The search covers 11 crystals that contain magnesium and looks for a minimum optical phonon frequency of 83.9 cm⁻¹, allowing 3.0 cm⁻¹. Candidates are calculated singly with PET-MAD-S 1.6, using UPET 0.3.1. The following table gives the bulk modulus of the candidates, taken from calculations made earlier.

```
candidate,structure,bulk modulus (GPa)
Mg3Zn5Te8,Pmm2,42
Mg5Cd3S8,Cmm2,59
MgZnCd4S6,P3m1,61
Mg2AuN,R3m,89
BaMgI2F2,Cm,28
Mg4Sb2O9,P-3c1,153
Mg2Zn2TeSe3,Cm,50
Mg4AlSb,R-3m,44
MgZnGeSb2,P-6m2,39
Mg3Te2Se,Imm2,39
Mg2SiSnN4,I-4,150
```

Since, among crystals that contain magnesium, the minimum optical phonon frequency has mostly been higher where the bulk modulus is higher, the workflow takes this into account when choosing the next candidate.

The first calculation, for Mg4Sb2O9, yields 95.5 cm⁻¹. Since the result lies above the target, a crystal with a lower bulk modulus is taken next: Mg2SiSnN4, at 150 GPa, which gives 235.7 cm⁻¹. The result for Mg2SiSnN4 moved away from the target, against the rule of thumb, which shows that bulk modulus is not all that matters. The search continues. Since the result lies above the target, a crystal with a lower bulk modulus is taken next: MgZnGeSb2, at 39 GPa, which gives 16.2 cm⁻¹. From the last two points, a linear estimate suggests a bulk modulus of roughly 73 GPa. The candidate nearest to this is MgZnCd4S6, with 61 GPa, and its result is 26.9 cm⁻¹. This is too low, so the next candidate should have a higher bulk modulus. The choice is Mg2AuN, whose bulk modulus is 89 GPa, and it gives 85.6 cm⁻¹. Since the result lies within the tolerance around the target of 83.9 cm⁻¹, this crystal is the one sought, and the search is complete.